### Finding the pressure at which Ge6Te3Se2S (C2/m) has the desired density

For Ge6Te3Se2S (C2/m), the pressure is sought at which the density equals 5.998 g/cm³ to within 0.007 g/cm³. The calculations use r2SCAN in VASP. Runs may be made at 0, 0.5, 1 and 1.5 GPa. No other settings are possible.

At 0 GPa, the first calculation yields 5.849 g/cm³. The value obtained is too low. Physically, pressure raises the density. The search accordingly proceeds to 1 GPa, with a result of 5.950 g/cm³. The last two runs, joined by a straight line, point to about 1.48 GPa. At 1.5 GPa, the nearest setting available, the result is 5.997 g/cm³. Since this is within the tolerance, the search is closed, having taken three runs in total.